## Finding the strain along [100] under uniaxial stress that gives Zn2CdSeS2 (I-4m2) the wanted volume per atom

At which strain along [100] under uniaxial stress does the volume per atom of Zn2CdSeS2 (I-4m2) come to 22.61 Å³, within 0.02 Å³? We answer this with Stillinger-Weber calculations in LAMMPS. Calculations are only available at the following settings: -1, 0, +1 and +2 %.

The starting point is +2 %, with a result of 22.75 Å³.
So far the result is too high. We know that stretching a crystal usually gives it more volume, and that points the search toward 0 %. The run with 0 % gave 22.55 Å³.
A linear estimate based on the last two runs gives about +0.6 %. The closest available choice is +1 %, which yields 22.65 Å³.
This one does not resolve. The target, 22.61 Å³, falls between the results for the neighbouring settings 0 % and +1 %, and both are outside the tolerance. +1 % is the closer of the two, giving 22.65 Å³. A straight-line estimate places the target at about +0.6 %.